## Searching among crystals that contain arsenic for a chosen Debye temperature

The aim is to find which of 10 crystals that contain arsenic has a Debye temperature of 288 K, within 5 K. The Debye temperature is calculated with r2SCAN in the unnamed plane-wave code, one candidate at a time.

For each candidate, the mean nearest-neighbour distance has been computed before. The following table lists these values.

| candidate | mean nearest-neighbour distance (Å) |
|---|---|
| Al2InSbAs2 (P3m1) | 2.549 |
| Al2In2AsP3 (Cmm2) | 2.441 |
| Cs3Rb2Ca2As3 (Imm2) | 3.435 |
| Ga3BiAs2 (I-4m2) | 2.525 |
| Th2AsPTe2 (P-4m2) | 3.082 |
| ZnAlGaSiAs4 (I-4) | 2.399 |
| InAs (zinc blende) | 2.645 |
| Ga6Sb3As2P (P3m1) | 2.501 |
| Al2SbAs (P-4m2) | 2.536 |
| Cu3AsS4 (I-42m) | 2.268 |

The search is guided by a trend seen in earlier results for crystals that contain arsenic, where a larger mean nearest-neighbour distance mostly comes with a lower Debye temperature.

The first candidate is Al2SbAs, and its Debye temperature comes out as 343 K.

Since the last result is too high, Th2AsPTe2 is chosen next for its larger mean nearest-neighbour distance of 3.082 Å. The calculation gives 234 K.

As the result falls short of the target, we turn to a crystal with a smaller mean nearest-neighbour distance, namely InAs (2.645 Å), which yields 247 K.

To raise the value toward the target, we move to a smaller mean nearest-neighbour distance with Al2InSbAs2, whose mean nearest-neighbour distance is 2.549 Å. Its result is 300 K.

The search for a crystal with a target of 288 K stops here without a result. Judging from the computed values and the guiding rule, such a crystal would need a mean nearest-neighbour distance between 2.549 Å and 2.645 Å, and no candidate left to try lies in that interval. The nearest value came from Al2InSbAs2, which reached 300 K.